Tuning the density of Na2GeO3 (Cmc2_1) by biaxial strain in the (001) plane

At which biaxial strain in the (001) plane does the density of Na2GeO3 (Cmc2_1) reach 3.231 g/cm³, within 0.004 g/cm³? PBEsol calculations in VASP answer this. No setting other than 0, +0.75, +1.5 and +2.25 % can be run.

Starting point: +1.5 %, giving 3.257 g/cm³. So far the result is too high, and stretching a crystal usually lowers its density. The search therefore moves to +2.25 % and obtains 3.228 g/cm³. That meets the target 3.231 g/cm³ within the tolerance. Search complete after two runs. By interpolation, the setting for exactly 3.231 g/cm³ is about +2.172 %.